Matching a required maximum zone-centre phonon frequency without LO shift within crystals that contain lithium

The question is which of 11 crystals that contain lithium has a maximum zone-centre phonon frequency without LO shift of 567.11 cm⁻¹, within 10.00 cm⁻¹. I calculate the maximum zone-centre phonon frequency without LO shift with PET-OMat-S in UPET, one candidate at a time.

I collected the bulk modulus of the candidates from earlier calculations in the following table.

```
candidate   structure  bulk modulus (GPa)
Na3Li2Cl5        C2/m                  26
LiNi3C          Pm-3m                 170
Li2NbZnO4       P-6m2                 114
Li2InSb        P4/mmm                  37
Li2TiCoAs2      P-4m2                  58
Li4Cr3NiO8       R-3m                 122
Li4CuAgBi2        R3m                  42
Li2CdSiGe2        R3m                  46
Li2FeCoP2       P-4m2                  82
Li3PdRu3O8       R-3m                 101
Li6CoSn2        P-62m                  32
```

For crystals that contain lithium, earlier results link a higher bulk modulus to a higher maximum zone-centre phonon frequency without LO shift in most cases. That guided which candidate I took.

The first candidate is Na3Li2Cl5, with a maximum zone-centre phonon frequency without LO shift of 265.04 cm⁻¹. That is too low, so the next candidate should have a higher bulk modulus. I chose Li4Cr3NiO8, whose bulk modulus is 122 GPa. It gives 563.11 cm⁻¹. This crystal meets the criterion, so I stopped after two runs.